**Choosing the strain along [0001] under uniaxial stress for a target transverse strain in Ti (P6/mmm)**

We want to know at what strain along [0001] under uniaxial stress the transverse strain of Ti (P6/mmm) comes to -0.19 %, give or take 0.03 %. To find out, we run r2SCAN in GPAW. Runs can only be done at the following settings: -1.5, -0.75, +0.75 and +1.5 %.

At -0.75 %, our first calculation gives 0.13 %. A value that is too high has to be corrected, and because a crystal that is stretched in one direction usually shrinks across it, the correction means going to +0.75 %. That run gives -0.13 %. Since the last step went the right way without reaching the target, we try +1.5 %, further on, which gives -0.27 %. No available setting hits the target. The settings +0.75 % and +1.5 % are neighbours, and -0.19 % falls between their results without either coming close enough. The best we have is +0.75 %, which gives -0.13 %. Interpolating linearly between them, the target would be reached at about +1.07 %.